This search asks which of 9 crystals of three elements has a band gap of 3.60 eV, within 0.10 eV. We calculate the band gap with SCAN in VASP, one candidate at a time. The calculations start from structures already relaxed with PBEsol. The table below lists the mean atomic mass of each candidate, which is already known.

```
candidate          mean atomic mass (u)
LuScO3 (R3m)                         54
Ag2AuPt3 (P4/mmm)                   166
Zn3SbP (Pmm2)                        70
In4SbAs3 (Cm)                       101
Li2MnO2 (P-3m1)                      20
LiBeAs (P4/nmm)                      30
Sc2BN3 (P3m1)                        24
GeSnN2 (Ima2)                        55
YAlO3 (Cm)                           33
```

The search draws on a trend from earlier results: crystals of three elements with a higher mean atomic mass mostly have a smaller band gap.

We start with YAlO3, whose band gap comes out as 4.15 eV.

Too high, so we choose LuScO3, whose mean atomic mass is higher at 54 u. Its result is 3.53 eV.

That matches the target of 3.60 eV within the tolerance, and the search ends after two runs.